Among 11 crystals of three elements, the search looks for one with an effective hole mass of 0.5 mₑ (within 0.1 mₑ). Each candidate is calculated separately with GLLB-SC in GPAW 26.7.0. The geometries were not relaxed with the method used for the values here, but with PBE. The table below lists the band gap of each candidate, taken from earlier calculations.

```
candidate  structure  band gap (eV)
Zr2SnN4         Imma          2.808
TiGeO4          Pmmm          3.189
CaCN2           R-3m          6.633
GaPSe4           I-4          2.741
Sc2InN3        P-3m1          1.938
Zn2SeS         P-4m2          2.629
MgGeSe2         P3m1          0.935
ZnIn2Se4       I-42m          1.763
PtPb3S8         R-3m          0.754
Ga5InN6           R3          2.235
Al5InSb6        P31m          1.542
```

For crystals of three elements, the band gap and the effective hole mass have mostly risen together in earlier results. Those with a larger band gap tend to have a larger effective hole mass, and this guides the choice.

ZnIn2Se4 is calculated first, with a result of 0.3 mₑ. To bring the result up, the search picks a crystal with a larger band gap: Ga5InN6 (2.235 eV). It gives 0.4 mₑ. This crystal fits the search, and no further candidates are needed.